Calculations with r2SCAN in VASP, performed for one candidate at a time, were used to find which of 13 crystals of space group I-4 has a formation energy of -0.7026 eV/atom, within 0.0200 eV/atom. Earlier calculations provide the mean nearest-neighbour distance for every candidate, as given below.

| candidate | mean nearest-neighbour distance (Å) |
|---|---|
| Cd2SiSnP4 | 2.368 |
| MgHgSn2As4 | 2.623 |
| InTlCu2Se4 | 2.479 |
| AlPS4 | 2.085 |
| BeCdSi2P4 | 2.271 |
| TlFeAg2S4 | 2.377 |
| NaBeAgSnSe4 | 2.420 |
| MgHgGe2As4 | 2.490 |
| ZnCuAgSiS4 | 2.239 |
| CsLiWO4 | 2.003 |
| Si9C | 2.134 |
| CaMgPb2P4 | 2.618 |
| MgHgPb2As4 | 2.651 |

The choice of the next candidate was based on earlier results for crystals of space group I-4, in which a larger mean nearest-neighbour distance mostly accompanies a higher formation energy.

1. For MgHgGe2As4, the first candidate, the calculated formation energy is -0.1853 eV/atom.
2. Being too high, the value calls for a smaller mean nearest-neighbour distance. For BeCdSi2P4, with 2.271 Å, the result is -0.3202 eV/atom.
3. Next, AlPS4 was chosen for its smaller mean nearest-neighbour distance of 2.085 Å, since the previous value was too high. It yields -0.7080 eV/atom.

The search among crystals stopped here, with the sought crystal identified after three runs.